**Dependence of the lattice parameter a of GaIn3Se3S (P3m1) on pressure**

The aim is to find the pressure at which the lattice parameter a of GaIn3Se3S (P3m1) reaches 3.902 Å, within 0.005 Å. This is determined by calculations with r2SCAN+D3(BJ) in the unnamed plane-wave code. Runs are restricted to the settings 0, 1, 2 and 4 GPa.

The search begins at 0 GPa, where the result is 3.912 Å.

At this stage the result was too high. It is known that pressure usually shortens the lattice parameters. Accordingly, the search moved to 2 GPa, where the calculated value was 3.861 Å.

The target is enclosed by the runs at 0 GPa and 2 GPa. The setting 1 GPa lies between them and gives 3.885 Å.

No setting was found. The results for 0 GPa and 1 GPa enclose the target of 3.902 Å without either lying within the tolerance. A straight line between them meets the target at about 0.4 GPa. Of the two, 0 GPa gives the nearer value, 3.912 Å.